At which biaxial strain in the (001) plane does the volume per atom of ZnCd2Se3 (I-4m2) reach 28.16 Å³, within 0.03 Å³? Calculations with PBE in VASP answer this. The possible settings are 0, +1, +2 and +3 %. Values between them were not calculated.

A first calculation at 0 % yields 27.63 Å³.

So far the value was too low. The search moved to +1 % because stretching a crystal usually gives it more volume. This run gave 27.82 Å³.

A straight line through the last two runs reaches the target at about +2.8 %. The nearest available setting is +3 %. It gives 28.15 Å³.

This is within the tolerance, and the search ended.